In this example we had 13 films that contain vanadium and wanted to find one with an electron affinity of 4.39 eV, within 0.08 eV. We calculated the electron affinity with PBE in VASP, one candidate at a time.

We began by looking up the mean nearest-neighbour distance of each candidate, which earlier calculations had already provided. These values are collected here.

| candidate | crystal structure | film | mean nearest-neighbour distance (Å) |
|---|---|---|---|
| VAlC2(11-20) | P3m1 | 8.5 Å | 1.894 |
| Na4VSbAs4(010) | I222 | 7.0 Å | 2.635 |
| VMnO4(001) | P2_1/c | 7.3 Å | 1.799 |
| LuYV2O8(100) | I-4m2 | 3.6 Å | 1.812 |
| HfVO4(010) | Pc | 9.9 Å | 1.870 |
| VAlO4(100) | I-4m2 | 7.4 Å | 1.755 |
| NbVO4(100) | I-4m2 | 3.9 Å | 1.896 |
| NbVO5(010) | Cm | 3.7 Å | 1.747 |
| VCrO4(110) | I4_1md | 6.8 Å | 1.811 |
| BiVO4(110) | I4_1/amd | 10.5 Å | 1.821 |
| HfVSi4(010) | Amm2 | 7.1 Å | 2.481 |
| TiVO4(010) | Cmmm | 6.6 Å | 1.849 |
| CaV2O6(010) | C2/m | 3.7 Å | 1.761 |

Among films that contain vanadium, a larger mean nearest-neighbour distance had mostly gone together with a smaller electron affinity in earlier results. This pattern helped us decide which candidate to try.

1. Our first calculation was for VAlC2(11-20), which gave 4.06 eV.
2. We were below the target. Following the rule of thumb, we tried VMnO4(001), whose mean nearest-neighbour distance of 1.799 Å is smaller. The result was 5.84 eV.
3. The last two results defined a straight line, which met the target at a mean nearest-neighbour distance of about 1.876 Å. We chose HfVO4(010) (1.870 Å) as the closest match and obtained 4.53 eV.

After three runs, the search ended without finding the crystal. The results, together with the rule we followed, put its mean nearest-neighbour distance between 1.870 Å and 1.894 Å. None of the remaining candidates lay in that window. The nearest value we obtained was 4.53 eV, for HfVO4(010).